For InSbTe3 (single layer), the share of Te replaced by Se giving a lattice parameter a of 4.16 Å within 0.01 Å is sought through PBE calculations in GPAW. Runs are available at 0, 33.3, 50, 83.3 and 100 % and at no intermediate values.

Initially, at 0 %, the value is 4.33 Å.

Starting from the outermost setting produced a result that was too high. This leaves one side of the range, and 33.3 % is tried next, giving 4.25 Å.

Following a straight line through the latest pair of runs points to roughly 71 %. The calculation at 83.3 % returns 4.06 Å.

The linear estimate from the last two runs is about 57 %. At 50 %, nearest to it, the result is 4.15 Å.

This value is within the tolerance, and the search stops here after four runs.